# Screening crystals that contain hydrogen for a target density of states near the Fermi level

Goal: find one of 8 crystals that contain hydrogen with a density of states near the Fermi level of 0.12 states/eV per atom, within 0.01 states/eV per atom. Candidates are calculated one by one with revPBE in FLEUR MaX-R8.1. The structures used here come from an earlier relaxation with PBEsol.

Each candidate's mean atomic mass is already known. It is listed below.

```
candidate	mean atomic mass (u)
VH2 (fluorite)	17.7
ScH2 (fluorite)	15.7
LiAg3Sn2H4 (C2)	57.2
TiH2 (I4/mmm)	16.6
NbH2 (fluorite)	31.6
LuH2 (fluorite)	59.0
TiH2 (fluorite)	16.6
LiAg3Pt2H4 (C2)	72.5
```

The choice follows a trend seen in earlier results for crystals that contain hydrogen. When the mean atomic mass is higher, the density of states near the Fermi level is mostly lower.

1. We start with TiH2 (fluorite). It gives 0.57 states/eV per atom.
2. The result is above the target. Next is LuH2, whose mean atomic mass is higher, at 59.0 u. It gives 0.19 states/eV per atom.
3. The last two results give a linear estimate: a mean atomic mass of about 66.8 u. Of the candidates left, LiAg3Pt2H4 is closest, at 72.5 u. It gives 0.12 states/eV per atom.

This is the crystal the search looked for.